We seek the pressure at which the maximum zone-centre phonon frequency without LO shift of H3C3S (P2_1/c) reaches 3170.67 cm⁻¹ within 3.00 cm⁻¹, using calculations with r2SCAN+D3(BJ) in the unnamed code. Runs exist for 0, 2, 4, 6 and 8 GPa and for no other setting.

At 6 GPa, the first run yields 3156.49 cm⁻¹. This falls short of the target, and a single point does not show which way to move. A run at 2 GPa gives 3131.00 cm⁻¹. A linear estimate from the last two runs puts the target at about 8.2 GPa. The nearest setting available is 8 GPa, which gives 3168.80 cm⁻¹. The result matches the target of 3170.67 cm⁻¹ within tolerance, and no further runs are needed.